This search looks for the biaxial strain in the (001) plane at which the strain normal to the plane of Mo4Te7S (Cm) equals -0.4 % within 0.1 %. Each run is a rev-vdW-DF2 calculation in VASP. In this workflow I am limited to the settings -2, -1, +1 and +2 %.

I start at +2 %, which gives -0.8 %. So far the result has been too low. A crystal that is stretched in a plane usually gets thinner across it, which is why I chose -1 % for the next run. The result was 0.4 %. Drawing a straight line through the last two points, I expect the target at about +1.0 %. The run at +1 %, the nearest setting, gives -0.4 %. This result is close enough to the target of -0.4 %, and I end the search after three runs.